**Finding the pressure at which PtSn2Se6 (P-3m1) reaches the wanted volume per atom**

I wanted to find the pressure at which PtSn2Se6 (P-3m1) has a volume per atom of 22.1 Å³ (tolerance 0.1 Å³), so I ran CP2K with rev-vdW-DF2 at several settings. I can't choose the setting freely. The runs can be done at 0, 1.5, 3, 4.5 and 6 GPa and at no other values.

I began with 0 GPa, which gave 24.9 Å³. The value so far was too high. Since pressure lowers the volume per atom, I knew which side to go to, and the next run at 3 GPa gave 23.2 Å³. A straight line through the last two runs reaches the target at about 4.9 GPa. The nearest setting I could use was 4.5 GPa, and it gave 22.6 Å³. From a linear estimate based on the last two results, the target should lie near 5.8 GPa. I ran the closest available setting, 6 GPa, and got 22.1 Å³. Close enough to the target, so I stopped here.

I have put all of these runs in a table below, in the order they were done.

```json
[
  {"pressure (GPa)": 0, "volume per atom (Å³)": 24.9},
  {"pressure (GPa)": 3, "volume per atom (Å³)": 23.2},
  {"pressure (GPa)": 4.5, "volume per atom (Å³)": 22.6},
  {"pressure (GPa)": 6, "volume per atom (Å³)": 22.1}
]
```